**Screening crystals that contain aluminium by their minimum direct gap**

Here 14 crystals that contain aluminium are checked one at a time for a minimum direct gap of 1.201 eV, to within 0.200 eV, using HSE06@PBE in GPAW 26.7.0. Relaxation of the structures was done separately, with PBE+D3(BJ). The candidates and their known mean atomic mass are as follows.

| candidate | structure | mean atomic mass (u) |
|---|---|---|
| Al2SbPO8 | P222 | 27.9 |
| Al3GaB4N8 | Pmm2 | 19.1 |
| AlBN2 | R3 | 16.5 |
| Al2Se3 | P-3m1 | 58.2 |
| Al8Te3Se3S2 | Pm | 56.2 |
| Al2Ga5InSe8 | P3m1 | 71.8 |
| AlGa4In3Se8 | P3m1 | 80.1 |
| AlB3N4 | P-6m2 | 14.4 |
| AlCl3 | C2/m | 33.3 |
| Al4Te2SeS | Pm | 59.3 |
| Al3Ga5Te8 | P3m1 | 90.6 |
| Al3B3As4P2 | Amm2 | 39.6 |
| AlHO2 | Cmc2_1 | 15.0 |
| AlBPN | R3m | 20.7 |

Earlier results for crystals that contain aluminium show that those with a higher mean atomic mass mostly have a smaller minimum direct gap. We use this to choose the next candidate.

First up is Al2SbPO8, with a minimum direct gap of 4.685 eV.

That is too high, so next is a crystal with a higher mean atomic mass. This is AlGa4In3Se8, at 80.1 u, and it gives 1.296 eV.

This is the one. No further candidates are needed.